Target: a minimum direct gap of 6.09 eV within 0.20 eV, among 14 crystals that contain magnesium. Each candidate was calculated individually with PBE+D3(BJ) using SIESTA. The candidates and their known values of mean atomic mass are given in the table below.

```
candidate,structure,mean atomic mass (u)
MgCdS10,C2/m,38.1
MgSiN2,P3m1,20.1
MgS,wurtzite,28.2
MgZnO2,P4/mmm,30.4
CaMg2Bi2,P-3m1,101.3
Mg2GeH2O5,Imm2,20.3
Mg2HgTe2Se,P3m1,97.2
MgZn2O3,I-4m2,33.8
MgSiO3,R-3,20.1
MgZnO2,R3m,30.4
MgCdTe2,P3m1,98.0
Mg2SnH2O5,Imm2,24.9
MgZnO2,R-3m,30.4
K2MgH2F2,I4/mmm,20.4
```

Within crystals that contain magnesium, earlier results link a higher mean atomic mass to a smaller minimum direct gap in most cases. The candidates were chosen on this basis. First, MgZn2O3 was calculated. The result is 1.59 eV. The result is too low. The next candidate, MgSiO3, has a lower mean atomic mass (20.1 u) and gives 5.96 eV. With this result within the tolerance, the search is complete. It required two runs.